At which strain along [1-100] under uniaxial stress does TaNbCo8Mo2 (P3m1) attain a volume per atom of 12.484 Å³ (tolerance 0.009 Å³)? This is addressed with MACE-MPA-0 calculations performed in MACE. Calculations are available only at the following settings: -1, 0, +1 and +2 %.

An initial run at +2 % gives 12.601 Å³.
The current value is too high. Since stretching a crystal usually gives it more volume, the next run uses 0 % and gives 12.509 Å³.
Taking the last two results as linear gives about -0.5 % for the target. The nearest available setting is -1 %, with 12.464 Å³.
Neither -1 % nor 0 %, two neighbouring settings whose results enclose the target of 12.484 Å³, comes within the tolerance. -1 % is closest, with 12.464 Å³. By linear interpolation, the target would be reached at about -0.6 %.